### Finding the pressure that gives MoP (WC type) its target lattice parameter a

The question for MoP (WC type) is at which pressure its lattice parameter a reaches 3.14 Å, within 0.01 Å. We answer it with PBEsol calculations in the unnamed code. Keep in mind that the calculations can only be done at 0, 4, 8 and 16 GPa.

First up is 8 GPa, giving 3.17 Å. So far the result is too high. We know that pressure usually shortens the lattice parameters, so that points to 16 GPa as the next setting. It gives 3.13 Å. The search ends here, since this is within the tolerance. Total: two runs. An interpolation between the runs gives about 14.00 GPa as the setting for exactly 3.14 Å.